On the biaxial strain in its plane required for a given film height of ZrTiSe4 (single layer)

This section seeks the biaxial strain in its plane that brings the film height of ZrTiSe4 (single layer) to 3.232 Å within 0.005 Å, using a series of PBE calculations in the unnamed code. The set of settings at which calculations were possible is limited to -1.6, -0.8, 0, +0.8 and +1.6 %.

The first calculation, at 0 %, gives 3.180 Å. The value lies below the target. To establish the direction in which to proceed, a second run is made at -1.6 %, with the result 3.233 Å. Since this agrees with the target of 3.232 Å to within the tolerance, the search concludes after two runs.